The question is which thickness of a hydrogen-capped film with (110) faces brings the band gap of SiGe (zinc blende) to 1.50 eV, within 0.06 eV. It is answered with r2SCAN in GPAW 26.7.0. Values are available at 3.9, 5.9, 7.8 and 9.8 Å. Other settings have no entries.

We start at 9.8 Å. This gives 1.32 eV.

The first result, from an end setting, was too low. Settings on one side are all that is left. We try 7.8 Å next. The result is 1.48 eV. That is within the tolerance. In total the search took two runs.